**Target band gap within a set of crystals of four elements**

Which of 12 crystals of four elements has a band gap of 3.93 eV, within 0.20 eV? To answer this, candidates are calculated one after another using B3LYP in VASP 6.6.1. Note on method: the structures were relaxed with PBEsol ahead of, and independently of, the calculations reported here. For each candidate, the mean atomic mass is available in advance, as follows.

```
candidate  structure  mean atomic mass (u)
ScGaInN3        P3m1                  45.3
AlGaIn2N4        R3m                  47.8
Ta2MnSnO8       C2/m                  55.3
Hf2TiSnO8       Immm                  54.3
Co2WSiO7          Cm                  40.2
Na2LiY3S6       C2/m                  42.7
YScNb2O8          P2                  37.3
BaSn2PbO6     P4/mmm                  67.8
Ba2SnPbO6      Fm-3m                  69.7
MgHgTeSe         R3m                 107.9
AlGa2InO6         R3                  37.7
ZrHf2SiO8      I-4m2                  50.4
```

In earlier work on crystals of four elements, those with a higher mean atomic mass were mostly found to have a smaller band gap. Candidates are picked with this in mind. Starting with ZrHf2SiO8 gives a band gap of 6.20 eV. Since the result is above the target, Ba2SnPbO6 is chosen next for its higher mean atomic mass of 69.7 u. Its result is 1.21 eV. Drawing a straight line through the two latest results gives a mean atomic mass of about 59.2 u. Ta2MnSnO8, with 55.3 u, is the nearest of those remaining and gives 3.31 eV. This is too low, so a crystal with a lower mean atomic mass comes next: Hf2TiSnO8, whose mean atomic mass is 54.3 u. It gives 3.81 eV. The result is within tolerance of the target, which identifies this as the crystal sought.